**Tuning the density of Pt2WMo (Pm) through the strain along [001] under uniaxial stress**

For Pt2WMo (Pm), we look for the strain along [001] under uniaxial stress that brings the density to 18.03 g/cm³, allowing a deviation of 0.01 g/cm³, and we do so by running r2SCAN calculations in VASP 6.6.1. The calculations, however, can be carried out only at 0, +1.5, +3 and +4.5 %, so any answer has to come from among these settings.

The search opens with a run at 0 %, which gives 18.13 g/cm³. We know that stretching a crystal usually lowers its density. With the current value too high, this points us toward +1.5 %, and the run there gives 18.03 g/cm³. The result therefore lies close enough to the target of 18.03 g/cm³, and we stop after two runs.